The task in this exercise is to find the thickness of a film with (010) faces that brings the density of states near the Fermi level of MoP2 (Cmc2_1) to 0.216 states/eV per atom, to within 0.003 states/eV per atom, using r2SCAN as implemented in GPAW. Calculations are available only at the following settings: 5.6, 11.1, 16.7 and 22.3 Å.

We begin at 16.7 Å and obtain 0.211 states/eV per atom. Because the result is too low and one run gives no direction, we add a run at 5.6 Å, which yields 0.498 states/eV per atom. Now the target is bracketed by 5.6 Å and 16.7 Å. A run at 11.1 Å yields 0.218 states/eV per atom. We have reached the target of 0.216 states/eV per atom within the tolerance, so we stop.

For reference, all runs from this exercise are collected here in the order they were carried out.

```
thickness (Å)  DOS within 0.2 eV of the Fermi level (states/eV per atom)
16.7                                                               0.211
5.6                                                                0.498
11.1                                                               0.218
```